Among 11 crystals of space group Cm, the one with a transverse speed of sound of 5.876 km/s, within 0.090 km/s, is sought. The transverse speed of sound is calculated for one candidate at a time with PBEsol in VASP. The following table lists the mean nearest-neighbour distance of the candidates as determined in earlier calculations.

| candidate | mean nearest-neighbour distance (Å) |
|---|---|
| Zn3Al3As2PS3 | 2.34 |
| Al3InSbAs3 | 2.50 |
| Lu2NbAlO7 | 1.88 |
| AlGaIn2As4 | 2.50 |
| Al2GaB3N6 | 1.67 |
| Na2HgSnSe3S | 2.61 |
| Al2In3SbAs4 | 2.55 |
| TaNb3As2P2 | 2.54 |
| In3SbAsP | 2.61 |
| Na2CdSnSe3S | 2.56 |
| Al2GaCd3As3Se3 | 2.48 |

Earlier results for crystals of space group Cm show that those with a larger mean nearest-neighbour distance mostly have a lower transverse speed of sound. This was used to guide the choice of candidates.

A first calculation is performed for AlGaIn2As4 and yields a transverse speed of sound of 2.530 km/s. Since the value is too low, the search moves to a smaller mean nearest-neighbour distance. For Al2GaB3N6, with 1.67 Å, 5.934 km/s is obtained. This crystal is thus the one sought, and no further candidates were calculated. In total, two runs were made.